**Selecting from crystals of three elements on the basis of mean nearest-neighbour distance**

Among 13 crystals of three elements, the aim is to find one with a mean nearest-neighbour distance of 2.4763 Å, within 0.0400 Å, by calculating the mean nearest-neighbour distance with LDA in SIESTA for one candidate after another. Already known for each candidate is the mean atomic mass, given in the following table.

\begin{tabular}{lrr}
\hline
candidate & structure & mean atomic mass (u) \\
\hline
CaAs2C & R-3m & 50.48 \\
Ga5BAs6 & P3m1 & 67.41 \\
Sb2Te2Se & R-3m & 115.54 \\
Hg2TeS & P3m1 & 140.21 \\
Ga2In3Sb5 & R3m & 109.27 \\
Sr4Te3Se & Pm-3m & 101.53 \\
NaRhO2 & R-3m & 39.47 \\
Ti2SiGe & Pmmm & 49.11 \\
Sc4GaN5 & R3m & 31.96 \\
Sc3SbTe6 & R3m & 102.22 \\
ZrSiC2 & P-6m2 & 35.83 \\
Cr2TeSe & P4mm & 77.64 \\
ZrWSi4 & C2/m & 64.57 \\
\hline
\end{tabular}

The choice is guided by earlier results for crystals of three elements: in these, a higher mean atomic mass mostly comes with a larger mean nearest-neighbour distance.

The search starts with Sb2Te2Se, which gives 2.9896 Å.

Too high a result calls for a lower mean atomic mass, and Ga5BAs6, with 67.41 u, gives 2.3451 Å.

Linear estimation from the last two results suggests a mean atomic mass of about 77.21 u. Nearest among those left is Cr2TeSe, with 77.64 u, which gives 2.4549 Å.

Since this is within the tolerance of the target value, this crystal is the one that was looked for, found after three runs.